PBEsol+D3(BJ) calculations in SIESTA are used to find, among 12 crystals of space group R3m, one with a band gap of 0.52 eV. A result within 0.07 eV counts as a match. Candidates are calculated one by one.

The table lists the formation energy of each candidate, taken from earlier calculations.

| candidate | formation energy (eV/atom) |
|---|---|
| GaHgSbS | -0.33 |
| In2SeS | -0.54 |
| Ca3AsPO8 | -2.67 |
| CdZnS2 | -0.74 |
| GaInSe2 | -0.48 |
| Mg3BeHg3Te7 | -0.31 |
| AlInP2 | -0.30 |
| Zn2AsBr | -0.23 |
| In5As2P3 | -0.14 |
| Zn7Se3S4 | -0.74 |
| AlCdAsSe | -0.43 |
| ZnAlAsSe | -0.45 |

Earlier results for crystals of space group R3m show that a higher formation energy mostly goes with a smaller band gap. This guides the choice of candidates.

GaInSe2 is calculated first. It gives 0.31 eV. Too low. In2SeS is chosen next for its lower formation energy of -0.54 eV/atom. The result is 0.47 eV. This crystal is the match. The search took two runs.